We wish to know the pressure at which the density of Sc2Sn2O7 (Fd-3m) comes to 5.462 g/cm³, give or take 0.020 g/cm³. Calculations with PET-OMat-S, carried out in UPET, will settle the question. The calculations can be carried out only at the following settings: 0, 3, 6 and 12 GPa.

A first calculation at 12 GPa yields 5.819 g/cm³. Our value is too high at this stage. Since pressure raises the density, the next setting to try is 3 GPa, and it gives 5.562 g/cm³. A straight line through the last two runs reaches the target at about −0.5 GPa. The nearest available setting is 0 GPa, which gives 5.468 g/cm³. This lies within the tolerance, so we are finished after three runs.